Which of the crystals that contain cadmium has the band gap we want?

There are 10 crystals that contain cadmium to choose from, and the target is a band gap of 1.685 eV, within 0.100 eV. Each candidate gets its own PBE calculation in GPAW. These values rest on structures that had already been relaxed with a different method, r2SCAN.

The table below lists the mean atomic mass of each candidate, known beforehand.

| candidate | mean atomic mass (u) |
|---|---|
| Cd4Se3S (P-43m) | 89.83 |
| CdH2 (fluorite) | 38.14 |
| ZrCdCu2Se4 (I-42m) | 80.83 |
| CdF2 (fluorite) | 50.14 |
| CdCO3 (R-3c) | 34.48 |
| ZrCd3 (I4/mmm) | 107.11 |
| Cd6SeS5 (P3m1) | 76.14 |
| ZnCd4Se2S3 (Imm2) | 76.91 |
| Zn2Cd3HgS6 (Cm) | 71.75 |
| Zn2Cd9HgS12 (Cm) | 71.99 |

Earlier results for crystals that contain cadmium show that those with a higher mean atomic mass mostly have a smaller band gap, which helps guide the choice.

Starting with ZnCd4Se2S3, the calculation gives 0.740 eV.

To bring the value up, a crystal with a lower mean atomic mass is chosen: CdF2, at 50.14 u. It gives 3.068 eV.

Going by a straight line through the last two results, the target should sit at a mean atomic mass of about 66.04 u. Next comes Zn2Cd3HgS6 (71.75 u), giving 0.937 eV.

In the end, no crystal turned up. Between 50.14 u and 71.75 u is where the mean atomic mass of the sought crystal ought to fall, according to both the rule behind the search and the values obtained so far, but every candidate not yet tried lies outside that band. The best near miss was Zn2Cd3HgS6, at 0.937 eV.